Biaxial strain in the (010) plane required for a target band gap in KScSn2O6 (Pmm2)

The question addressed is at which biaxial strain in the (010) plane the band gap of KScSn2O6 (Pmm2) comes to 1.39 eV, within 0.01 eV. It is answered with PBE calculations in GPAW 26.7.0. No settings other than -1.5, -0.75, 0, +0.75 and +1.5 % can be used for runs.

The initial calculation is performed at -0.75 % and yields 1.54 eV.

The value exceeds the target. Since the direction is not known from a single run, a second run is made at +0.75 %, giving 1.41 eV.

The change was in the right direction but too small. A further step to +1.5 % is made and gives 1.34 eV.

Between the adjacent settings +0.75 % and +1.5 % the result passes 1.39 eV, but neither run is within the tolerance. The search therefore ends with no setting found. 1.41 eV, for +0.75 %, is the closest value, and a straight line between the two results reaches 1.39 eV at about +0.96 %.